Dependence of the density of LiNbO3 (R3c) on share of Nb replaced by Ta, with a search for a set value

The aim is to find the share of Nb replaced by Ta that brings the density of LiNbO3 (R3c) to 4.51 g/cm³ within 0.10 g/cm³, using SevenNet-l3i5+D3(BJ) calculations performed in SevenNet. The available runs are restricted to the settings 0, 25, 50, 75 and 100 %.

Starting at 100 %, the calculation returns 7.37 g/cm³. Because the initial run was made at the extreme setting and its value was too high, the search could continue in one direction only. At 50 % the value is 5.96 g/cm³. Since the last step did not go far enough, the setting is advanced to 0 %, which yields 4.56 g/cm³. The result agrees with the target of 4.51 g/cm³ within the tolerance, so no further run is needed.